## Searching crystals of space group Pm for a target band gap

Question: which of 9 crystals of space group Pm reaches a band gap of 4.20 eV, within 0.07 eV? Candidates are taken one by one and calculated with r2SCAN+D3(BJ) in GPAW. Before these calculations, the structures had been relaxed with PBEsol. Each candidate's mean atomic mass is known beforehand:

| candidate | mean atomic mass (u) |
|---|---|
| AlGa3SbAs2P | 67 |
| Al2Ga2As3P | 56 |
| Al2In2AsP3 | 56 |
| Mg2Zn2Te3Se | 80 |
| Al2Ga3In3As8 | 75 |
| GaAl3N4 | 26 |
| Mg2Hg2Te3Se | 114 |
| GaIn3N4 | 59 |
| Ga4SeS3 | 57 |

In previous results for crystals of space group Pm, the band gap is mostly smaller when the mean atomic mass is higher. That trend guides which candidate to try.

First calculated: Al2Ga2As3P, giving 1.40 eV. That is below the target, so the next candidate has a lower mean atomic mass: GaAl3N4, at 26 u. It gives 4.22 eV. That matches the target 4.20 eV within the tolerance, and the search ends after two runs.